Using r2SCAN in VASP, we determine the pressure at which ZrAl2PbO6 (I-42m) attains a lattice parameter a of 5.206 Å, to within 0.010 Å. We compute this quantity only at 0, 5, 10, 15 and 20 GPa.

We start at 0 GPa and obtain 5.229 Å. Because pressure usually shortens the lattice parameters and the present value is too high, we choose 10 GPa as the next setting. It gives 5.135 Å. The runs at 0 GPa and 10 GPa enclose the target. A run at 5 GPa, in between, gives 5.179 Å. No setting meets the tolerance. The target of 5.206 Å lies between the results for the neighbouring settings 0 GPa and 5 GPa, but neither falls close enough. The closest is 0 GPa, with 5.229 Å, and a straight line between the two results reaches the target at about 2.3 GPa.